Exercise: screening point defects in crystals that contain arsenic by change in volume per atom

Calculations with PBE in VASP 6.6.1, one candidate at a time, are used to find which of 11 point defects in crystals that contain arsenic has a change in volume per atom of 0.626 %, within 0.100 %.

From earlier calculations we already know the distance to the site's neighbours of every candidate. These values are collected in the following table.

| candidate | crystal structure | defect | mean distance to neighbours (Å) |
|---|---|---|---|
| ZnGeAsP | R3m | Ga-doped, cell of 28 atoms | 2.436 |
| Ga4As3P | Cm | 25% Si | 2.428 |
| Ga2AsP | P-4m2 | 12.5% Si, +1% biaxial strain in the (001) plane | 2.414 |
| ZnSnAsP | Pmm2 | Cd-doped, cell of 32 atoms | 2.599 |
| TaNbAsP | Cm | 16.7% Zr, −0.75% biaxial strain in the (010) plane | 2.633 |
| GaInAsP | Cm | 25% Te | 2.791 |
| ZrAs | P6_3/mmc | Pb-doped, cell of 32 atoms | 2.949 |
| BaAgAs | P6_3/mmc | Zn-doped, cell of 24 atoms | 2.590 |
| GaInSbAs | R3m | 12.5% Te | 2.882 |
| Ga4In2As5P | Pm | Ti-doped, cell of 24 atoms | 2.492 |
| Al3Ga3As2P4 | Pmm2 | Sb-doped, cell of 24 atoms | 2.598 |

Among point defects in crystals that contain arsenic, a larger distance to the site's neighbours mostly goes with a larger change in volume per atom, according to earlier results. This helps us choose the next candidate. A calculation for GaInAsP with 25% Te comes first and yields 5.601 %. We are above the target, so we move to Ga2AsP with 12.5% Si, with a smaller distance to the site's neighbours of 2.414 Å. Its result is 0.262 %. Drawing a straight line through the last two points, we expect the target near a distance to the site's neighbours of 2.440 Å. The closest remaining candidate is Ga-doped ZnGeAsP, at 2.436 Å, which yields 0.571 %. That matches the target of 0.626 %, and the search is complete.